### Screening crystals of four elements for a target effective hole mass

This search looked for a crystal among 10 crystals of four elements whose effective hole mass was 1.30 mₑ to within 0.10 mₑ. Each candidate was calculated separately with vdW-DF-cx in SIESTA. Before these calculations, the structures had been relaxed with r2SCAN. Earlier calculations had already given minimum direct gap for every candidate. These values are listed below.

| candidate | structure | minimum direct gap (eV) |
|---|---|---|
| Ga3BP2N2 | P-4m2 | 0.35 |
| AlAu2BiO4 | P-3m1 | 1.05 |
| LuSc2AlO6 | P-6m2 | 3.45 |
| LaYSc2O6 | P4/mmm | 2.58 |
| SrGeH2O4 | I-42d | 4.41 |
| LuGe3H3O6 | R3m | 2.27 |
| CaGeH2O4 | I-42d | 4.43 |
| La3Ti2N3O4 | I-4m2 | 1.03 |
| AlIn2As2P | Cm | 0.69 |
| YGe3H3O6 | R3m | 2.25 |

Candidates were picked using a trend seen in earlier results for crystals of four elements, where those with a larger minimum direct gap mostly showed a larger effective hole mass.

1. Ga3BP2N2 was calculated first and gave 0.25 mₑ.
2. Being too low, the value called for a crystal with a larger minimum direct gap. AlAu2BiO4, at 1.05 eV, was chosen and gave 0.46 mₑ.
3. The last two results, joined by a straight line, suggested a minimum direct gap of about 3.85 eV. The next run was therefore for LuSc2AlO6, at 3.45 eV, and gave 1.15 mₑ.
4. A straight line through the last two results put the target at a minimum direct gap of about 3.97 eV. Of the remaining candidates, SrGeH2O4 came nearest, with 4.41 eV, and it gave 2.77 mₑ.

Outcome of the search: no match. Following the results and the rule used to choose candidates, the minimum direct gap of the wanted crystal was expected to lie between 3.45 eV and 4.41 eV. No untried candidate was in that window. The closest value, 1.15 mₑ, came from LuSc2AlO6.